# AgBr (rock salt): adjusting the share of Ag replaced by Li to reach a set linear thermal expansion coefficient at 300 K

Problem: at which share of Ag replaced by Li does the linear thermal expansion coefficient at 300 K of AgBr (rock salt) reach 32.05 ×10⁻⁶/K, within 0.30 ×10⁻⁶/K? We answer this with PET-OMAD-S calculations in UPET. Calculations are available only at the following settings: 0, 25, 75 and 100 %.

The first run, at 25 %, gives 31.18 ×10⁻⁶/K. One run cannot show whether to increase or decrease the setting, and the value is too low. At 0 % we obtain 27.15 ×10⁻⁶/K.

That step went the wrong way, so the next run is at 75 %, on the other side. It gives 31.88 ×10⁻⁶/K. Since this result is within the tolerance of the target, no further run is needed.